This part searches for a value of the biaxial strain in the (001) plane that brings the in-plane stress of ZnI2O6 (P2_1) to −0.55 GPa. Results within 0.09 GPa count as a match. The method is PBEsol, and the program is VASP 6.6.1. Runs are possible only at the following settings: -1.5, -0.75, +0.75 and +1.5 %.

The search begins at +0.75 %. Here the result is 0.45 GPa. So far the result is too high. Since more stretching needs more tensile stress, the next setting should be −1.5 %. The run with −1.5 % gives −1.02 GPa. Following a straight line through the last two points, the target lies near −0.78 %. The next run is therefore at −0.75 %. It gives −0.51 GPa. This result is within the tolerance of the target. The search ends here.